**Selecting from crystals that contain selenium by density of states at the Fermi level**

The aim is to find which of 11 crystals that contain selenium has a density of states at the Fermi level of 0.84 states/eV per atom, to within 0.05 states/eV per atom. The density of states at the Fermi level is calculated for one candidate at a time with PBEsol in Quantum ESPRESSO. The candidates are listed below with their mean atomic mass, which is already known.

| candidate | structure | mean atomic mass (u) |
|---|---|---|
| HfFeSe | half-Heusler | 104.44 |
| Li2TaOsSe6 | R3 | 85.89 |
| TiCrSe2 | P-3m1 | 64.45 |
| InAgSe2 | P3m1 | 95.16 |
| Ba2CuSe3 | P-6 | 95.85 |
| NaVSe2 | R-3m | 57.97 |
| Fe4TeSe3 | Pmm2 | 73.49 |
| Cd3SeS2 | P-3m1 | 80.05 |
| TiNbPb2Se6 | P-3m1 | 102.90 |
| Sr2TiNbSe6 | P-3m1 | 78.98 |
| TiNbSe4 | Cmmm | 76.11 |

In earlier results for crystals that contain selenium, those with a higher mean atomic mass have mostly had a lower density of states at the Fermi level. This trend, which holds for crystals that contain selenium, is used to guide the choice. The search starts with Sr2TiNbSe6, which gives 0.16 states/eV per atom. The result falls short of the target, so a crystal with a lower mean atomic mass is needed. TiCrSe2, with 64.45 u, gives 0.83 states/eV per atom. This crystal is therefore the one that was looked for, and no further candidates need checking.